This memo sets out a search among 11 crystals of space group Imm2 for a formation energy of -0.3379 eV/atom within 0.0400 eV/atom, calculating one candidate at a time with MACE-MPA-0 in MACE. The table below lists the mean nearest-neighbour distance of every candidate, as obtained in earlier calculations.

| candidate | mean nearest-neighbour distance (Å) |
|---|---|
| AlIn2AsN2 | 2.09 |
| Zr3MoN2 | 2.18 |
| Rb2Al2As2O7 | 1.97 |
| Al2GaAs3 | 2.48 |
| Al2CoNi | 2.47 |
| AlIn2Sb2As | 2.64 |
| Mn2PbTe2Se | 2.73 |
| Co3NiRuSi10 | 2.33 |
| In3SbAs2 | 2.71 |
| CoNiOsSi6 | 2.35 |
| Mg7Se6S | 2.57 |

Past results for crystals of space group Imm2 suggest that a larger mean nearest-neighbour distance mostly means a higher formation energy, and this is used to guide the search.

1. First candidate: Co3NiRuSi10, giving a formation energy of -0.4320 eV/atom.
2. This is below the target, so a crystal with a larger mean nearest-neighbour distance was chosen next: CoNiOsSi6, whose mean nearest-neighbour distance is 2.35 Å. It gives -0.3634 eV/atom.

This is the crystal sought, and the search ends after two runs.